Aim: find the biaxial strain in the (001) plane at which TaWMo2P4 (Pmm2) has a strain normal to the plane of -0.621 %, within 0.100 %. Calculations with r2SCAN in VASP 6.6.1. Settings that can be run are limited to -1.6, -0.8, +0.8 and +1.6 %.

At +1.6 % the first run gives -1.226 %. The value is too low. A crystal that is stretched in a plane usually gets thinner across it, so the search moves to +0.8 %, which gives -0.625 %. That meets the target -0.621 % within tolerance. Search stopped after two runs.